### The share of Pb replaced by Sb required for a prescribed mean nearest-neighbour distance in BaMg2Pb2 (P4/nmm)

For BaMg2Pb2 (P4/nmm), I determine with PET-OMat-S calculations in UPET the share of Pb replaced by Sb at which the mean nearest-neighbour distance comes to 3.0934 Å within 0.0020 Å. Only the settings 0, 25, 50, 75 and 100 % could be computed, so the answer has to be chosen from among them.

My first run, at 0 %, gives 3.1223 Å.

My first result, obtained at one limit of the settings, exceeded the target. With only one direction left to explore, I ran 50 % next and obtained 3.0929 Å.

The result agrees with 3.0934 Å within the tolerance, which concluded the search. In total I made two runs.

I estimate by interpolation between the runs that 3.0934 Å exactly is reached at about 49.1 %.